Screening crystals that contain palladium for a target bulk modulus

Which of 8 crystals that contain palladium has a bulk modulus of 77.96 GPa, to within 4.00 GPa? I answer it with PET-MAD-S 1.6+D3(BJ) in UPET 0.3.1, one candidate after another. We already have the formation energy for every candidate from earlier calculations. They are:

```
candidate    structure  formation energy (eV/atom)
Ti2PdPtSiGe      P-4m2                       -0.82
LiZrAlPd         F-43m                       -0.64
LiHfAlPd         F-43m                       -0.60
Rb4PdPtC4         C2/m                       -0.11
LiTiAlPd         F-43m                       -0.58
Ti2PdPtSiGe       Pmm2                       -0.82
PdPtTe4         P2_1/c                       -0.28
PdPt3S8           R-3m                       -0.49
```

For crystals that contain palladium, earlier results show the bulk modulus mostly falling as the formation energy rises. I use this to pick the next candidate.

The first candidate is LiTiAlPd, with a bulk modulus of 118.60 GPa. Since the result lies above the target, I pick PdPtTe4, whose formation energy is higher at -0.28 eV/atom. It gives 76.90 GPa. That is within the tolerance, so this is the crystal the search was for.